**PtSi (Pnma): steering its lattice parameter a with the share of Pt replaced by Zr**

The task is to find the share of Pt replaced by Zr at which PtSi (Pnma) has a lattice parameter a of 5.6272 Å, within 0.0040 Å. Calculations with r2SCAN, run in the unnamed code, provide the answer. The available runs cover 0, 6.25, 12.5 and 25 % and nothing in between.

Starting from 12.5 %, the calculation gives 5.6526 Å. The value is above the target. One point gives no direction, so we try 6.25 % next and get 5.6266 Å. This lies close enough to the target to end the search. To hit 5.6272 Å exactly, interpolation between the runs suggests a setting of about 6.39 %.